Calculations with EAM in LAMMPS 22 Jul 2025 are used to find, among 13 crystals of space group R3m that contain copper, one whose elastic constant C12 is 118.95 GPa within 2.00 GPa. Candidates are taken one at a time.

Values of the mean nearest-neighbour distance for all candidates, obtained in earlier calculations, are collected in the table below.

```
candidate	mean nearest-neighbour distance (Å)
CoCu2Pt	2.55
Al3Cu3Ag	2.66
AlCu2Pt	2.52
TiAl2Cu	2.74
AlNiCu3	2.55
Co3NiCu	2.50
Ti3Cu7Mo3	2.56
Cu4Ag3Pt	2.62
Al2Cu2Ag	2.72
Al4NiCu2	2.64
Co2Cu4Pt	2.54
Ti2Cu2Ag	2.73
Co2Cu2Ag	2.55
```

Among crystals of space group R3m that contain copper, a larger mean nearest-neighbour distance has mostly gone with a lower elastic constant C12 in earlier results, and the choice of candidates is guided by this. The first candidate is Co2Cu2Ag, with an elastic constant C12 of 103.01 GPa. Too low, so the search moves to a smaller mean nearest-neighbour distance. AlCu2Pt, at 2.52 Å, yields 112.88 GPa. A linear estimate based on the last two results puts the required mean nearest-neighbour distance at about 2.50 Å. The nearest candidate left is Co3NiCu, with 2.50 Å, and the calculation gives 119.34 GPa. Co3NiCu meets the target with 119.34 GPa.